This section determines the biaxial strain in the (010) plane that gives BN (Fmm2) a band gap of 2.831 eV, within 0.010 eV, from LDA calculations in SIESTA. The available settings are limited to -2.4, -1.2, 0, +1.2 and +2.4 %.

The first run, at 0 %, gives 2.972 eV. The value exceeds the target. To find the direction, we run a second calculation at -2.4 %, which gives 3.098 eV. A linear estimate from the last two runs places the target near +2.7 %. We run the closest available setting, +2.4 %, and obtain 2.837 eV. This satisfies the tolerance, and the search concludes.

The following table collects every run from this section, in the order of execution.

| strain (%) | band gap (eV) |
|---|---|
| 0 | 2.972 |
| -2.4 | 3.098 |
| 2.4 | 2.837 |